Task for SiGe2Sn (Pm): tune the strain along [001] under uniaxial stress until the uniaxial stress hits 1.029 GPa, within 0.200 GPa. All runs use PET-OMAD-S in UPET. The setup allows runs at -2, -1, +1 and +2 % and at no other settings.

First run at -1 %: -0.940 GPa. The current value is too low. Because more stretching needs more tensile stress, the search continues with +1 % and gets 1.022 GPa. The result falls within the tolerance, and the search ends.